# Selection among films with (100) faces of a crystal with a prescribed ionisation energy

Among 12 films with (100) faces, a crystal is sought whose ionisation energy is 5.714 eV, to within 0.100 eV. For this purpose the ionisation energy is calculated candidate by candidate with r2SCAN using VASP 6.6.1. From earlier calculations, the band gap is known for each of the candidates. The table below gives these values.

| candidate | crystal structure | film | band gap (eV) |
|---|---|---|---|
| Ga3Sb2As(100) | I-4m2 | 6.3 Å | 0.21 |
| Ga5P4N(100) | Imm2 | 7.4 Å | 1.81 |
| Al2Ga3As5(100) | I-4m2 | 6.0 Å | 0.55 |
| Mg4HgTe5(100) | I-4 | 5.1 Å | 2.29 |
| SiGeO4(100) | Cmmm | 12.1 Å | 3.62 |
| CdCu2GeSe4(100) | I-42m | 5.7 Å | 1.01 |
| V2O5(100) | Pmmn | 8.8 Å | 1.84 |
| SiO2(100) | rutile | 6.3 Å | 5.51 |
| ZnCd2Te3(100) | Imm2 | 6.7 Å | 1.98 |
| Si3Sn(100) | P2/m | 11.4 Å, H-capped | 0.72 |
| ZrTiO4(100) | Pmma | 5.8 Å | 2.65 |
| ZnCdTe2(100) | Pmn2_1 | 4.5 Å | 2.84 |

Earlier results for films with (100) faces show that those with a larger band gap mostly have a higher ionisation energy. This is used to guide the choice of candidates.

As the first candidate, V2O5(100) is taken. Its ionisation energy comes out as 7.545 eV. The value is too high. The next candidate is therefore Ga3Sb2As(100), whose band gap is smaller, at 0.21 eV, and for which 4.820 eV is obtained. A straight line through the last two results places the target at a band gap of about 0.74 eV. Of the candidates left, Si3Sn(100) comes nearest, with 0.72 eV, and it gives 4.578 eV. The result obtained for Si3Sn(100) does not follow the expected trend and moves away from the target. Hence the band gap is not all that counts, and additional candidates are calculated. To raise the result, a crystal with a larger band gap is required, and Ga5P4N(100), with 1.81 eV, is selected. It gives 5.720 eV. Since this value lies within the tolerance, the crystal is identified as the one that was sought, four runs having been made in all.